Which of 12 crystals of three elements had a band gap of 3.100 eV, within 0.100 eV? To find out, we calculated the band gap of one candidate at a time, using PBEsol in GPAW 26.7.0.

For each candidate, the formation energy was available from earlier calculations, and we gathered these values into the table below.

<table>
<tr><th>candidate</th><th>structure</th><th>formation energy (eV/atom)</th></tr>
<tr><td>MnCo2Si</td><td>Heusler</td><td>-0.457</td></tr>
<tr><td>Ba4ZrO6</td><td>R-3c</td><td>-2.892</td></tr>
<tr><td>Na3SbSe4</td><td>I-43m</td><td>-0.708</td></tr>
<tr><td>BiSbS3</td><td>Cc</td><td>-0.267</td></tr>
<tr><td>Na3SbS3</td><td>R3c</td><td>-0.888</td></tr>
<tr><td>ZnNiO2</td><td>Cm</td><td>-0.915</td></tr>
<tr><td>ZrTi3Si4</td><td>Pmm2</td><td>-0.594</td></tr>
<tr><td>Hf2In2O7</td><td>C2/m</td><td>-2.491</td></tr>
<tr><td>SiGeO4</td><td>Immm</td><td>-2.224</td></tr>
<tr><td>LiGaAs</td><td>P6_3/mmc</td><td>-0.329</td></tr>
<tr><td>Ga5SbAs4</td><td>Cm</td><td>-0.260</td></tr>
<tr><td>AlGaTe3</td><td>Cm</td><td>-0.254</td></tr>
</table>

We used a trend seen in earlier results for crystals of three elements: those with a higher formation energy mostly had a smaller band gap. This guided which candidate we picked.

We started with Hf2In2O7. Its band gap was 2.631 eV. Too low. We moved to a crystal with a lower formation energy and chose Ba4ZrO6, at -2.892 eV/atom. Its result was 3.124 eV. The value lay within the tolerance, so this crystal was the one, and the search was complete after two runs.